Searching among crystals of four elements for a wanted volume per atom

The question here was which of the 17 crystals of four elements reaches a volume per atom of 10.1 Å³ to within 0.6 Å³. I used MACE-MPA-0 in MACE 0.3.16 and calculated the candidates one after the other. Before calculating anything, I listed the known mean atomic mass of every candidate.

| candidate | mean atomic mass (u) |
|---|---|
| AlW6SiC4 (P-6m2) | 101 |
| HfGeSn2N4 (Cm) | 68 |
| Ti6AlSnC2 (Fm-3m) | 46 |
| Ca2TaBiO6 (Amm2) | 57 |
| TaRuSn2O6 (Fm-3m) | 62 |
| La2CuAgSi2 (P-6m2) | 84 |
| BaNb2PbO6 (P4mm) | 63 |
| LaAgSO (P4/nmm) | 74 |
| NaLaTi2Se6 (Amm2) | 73 |
| AlIn2Cu3O6 (C2/m) | 45 |
| AlGaB2As4 (P-42m) | 52 |
| NbVCN (R3m) | 42 |
| K2NbBr3Cl3 (R3m) | 57 |
| BaSrMoO4 (I4mm) | 55 |
| PdPt3BiSb7 (R3) | 146 |
| CaMgMn3O8 (Cm) | 27 |
| Ca2SiGeO6 (Fm-3m) | 28 |

My choice was guided by a trend in earlier results for crystals of four elements: those with a higher mean atomic mass mostly also have a larger volume per atom. For PdPt3BiSb7, the first candidate, I got a volume per atom of 23.9 Å³. To bring the result down, I went to LaAgSO, which has a lower mean atomic mass (74 u). Its result was 18.8 Å³. The value was too high. I therefore picked Ca2SiGeO6, with a lower mean atomic mass of 28 u, and got 10.0 Å³. That meets the target of 10.1 Å³ within the tolerance, so this is the crystal I wanted, found after three runs.